Question: which of 13 crystals that contain germanium has a band gap of 1.484 eV, within 0.100 eV? The band gap is calculated with vdW-DF-cx in VASP, one candidate at a time. Relaxation of the structures was done earlier, with PBE. The table lists the mean atomic mass of all candidates, known beforehand.

| candidate | structure | mean atomic mass (u) |
|---|---|---|
| YMgGe | Cmcm | 62 |
| Hf2SiGeO8 | Immm | 49 |
| MgGeO2 | C2/m | 32 |
| YAlGe | Cmcm | 63 |
| Si7Ge5 | P3m1 | 47 |
| HfGeO4 | Cmmm | 53 |
| HfSiGeSnO8 | Imm2 | 44 |
| CrGeTe2 | Pnnm | 95 |
| Mg2GeSnO6 | R3 | 34 |
| TaGe2 | P6_222 | 109 |
| MgZn2Ge3O6 | P3m1 | 39 |
| Ca2InGe | Fmmm | 67 |
| Ti4GeC3 | P-43m | 38 |

For crystals that contain germanium, earlier results indicate that the band gap is mostly smaller where the mean atomic mass is higher. The search uses this to decide which candidate to try.

Starting with YMgGe gives a band gap of 0.000 eV. Too low, so the search moves to a lower mean atomic mass. MgGeO2 has 32 u and gives 2.424 eV. A straight line through the last two points meets the target near a mean atomic mass of 44 u. Among those left, HfSiGeSnO8 is nearest with 44 u. Its result is 1.729 eV. This is too high. The next candidate is Hf2SiGeO8, whose mean atomic mass is higher, at 49 u. It gives 1.508 eV. That matches 1.484 eV. Search done after four runs.